To find the crystal among 10 crystals of space group Cm that contain nitrogen whose formation energy is −0.236 eV/atom, within 0.030 eV/atom, the candidates were calculated one by one with the unnamed plane-wave code at the HSE06 level.

For each of the candidates, the mean nearest-neighbour distance had already been calculated previously, and the values are listed below.

<table>
<tr><th>candidate</th><th>mean nearest-neighbour distance (Å)</th></tr>
<tr><td>Ga3BSb3N</td><td>2.136</td></tr>
<tr><td>Ag3TeC3S2N3</td><td>1.587</td></tr>
<tr><td>Ga3BP3N</td><td>1.991</td></tr>
<tr><td>TaW2CN2</td><td>2.175</td></tr>
<tr><td>Ga2AsN</td><td>2.088</td></tr>
<tr><td>CuAg2C3S3N3</td><td>1.525</td></tr>
<tr><td>Cu2AgC3S3N3</td><td>1.500</td></tr>
<tr><td>TiW2CN2</td><td>2.142</td></tr>
<tr><td>Ga3BAs3N</td><td>2.039</td></tr>
<tr><td>Ag3Te2C3SN3</td><td>1.624</td></tr>
</table>

Among crystals of space group Cm that contain nitrogen, previous results suggest that when the mean nearest-neighbour distance is larger, the formation energy is mostly lower, so this relation was used to select candidates.

The first calculation was done for TaW2CN2, and the result is −0.554 eV/atom.

This is too low, so the next candidate should have a smaller mean nearest-neighbour distance: Ga3BP3N, with a mean nearest-neighbour distance of 1.991 Å, which gives −0.228 eV/atom.

This meets the target: Ga3BP3N gives −0.228 eV/atom, after two runs in total.